## Finding the pressure at which HfTi2Pb3O9 (Cmmm) reaches a target density

To locate the pressure at which HfTi2Pb3O9 (Cmmm) attains a density of 9.070 g/cm³ within 0.020 g/cm³, we performed MACE-MPA-0+D3(BJ) calculations in MACE 0.3.16 at several settings. The setup permits computations at 0, 2, 4, 6 and 8 GPa, and no further settings are included in the series.

We begin at 2 GPa, where the calculation yields 8.967 g/cm³.

As the current result is too low and pressure raises the density, the search continues on the side this indicates, with 4 GPa. That run gives 9.067 g/cm³. With this value inside the tolerance, the search is complete after two runs.